# Searching films with (010) faces for a target minimum direct gap

The task is to find, among 9 films with (010) faces, one with a minimum direct gap of 2.42 eV ± 0.05 eV. Candidates are calculated one by one with PBE in VASP 6.6.1.

Earlier calculations provide the mean nearest-neighbour distance of every candidate. The table shows them.

```
candidate       crystal structure    film  mean nearest-neighbour distance (Å)
TiO2(010)                    Pbcn   5.6 Å                                1.840
Mg2ZnO3(010)                 Immm   4.3 Å                                2.122
MgZnO2(010)                    Cm   5.0 Å                                1.919
ZnCdHg2S4(010)                 Cm   8.2 Å                                2.418
Zn6Se5S(010)                   Cm  18.1 Å                                2.415
LiNO2(010)                   Imm2  12.9 Å                                1.484
Y2ScNbO7(010)                  Cm   4.8 Å                                1.950
AlIn4SbP4(010)                 Cm   4.2 Å                                2.475
Sc2BiN3(010)                 Immm   4.8 Å                                2.140
```

For films with (010) faces, earlier results link mean nearest-neighbour distance and minimum direct gap. A larger mean nearest-neighbour distance usually comes with a smaller minimum direct gap. The next candidate is chosen on this basis.

1. First comes Zn6Se5S(010), with a minimum direct gap of 1.57 eV.
2. The result lies below the target. Next is MgZnO2(010), with a smaller mean nearest-neighbour distance of 1.919 Å. It gives 2.14 eV.
3. The value is too low. So the next pick is TiO2(010), whose mean nearest-neighbour distance is smaller, at 1.840 Å. It gives 2.78 eV.

The expected range for the mean nearest-neighbour distance is 1.840 Å to 1.919 Å. It follows from the results so far and the rule that guided the search. No untried candidate lies inside it. The closest result was MgZnO2(010)'s, at 2.14 eV. The search ends here.